At which pressure does the minimum direct gap of H5C9SClO (P-1) come to 1.19 eV, within 0.01 eV? Calculations with rVV10 in the unnamed plane-wave code answer this. No values are stored for settings other than 0, 0.5, 1 and 2 GPa.

At 0 GPa, the starting run gives 1.24 eV. Starting from an end of the range produced a value that was too high, so all remaining candidates lie on one side. Next in line is 0.5 GPa, with a result of 1.22 eV. Drawing a straight line through the last two results puts the target near 1.25 GPa. The closest setting on offer, 1 GPa, gives 1.19 eV. Since this lies within the tolerance of the target, no further runs are needed.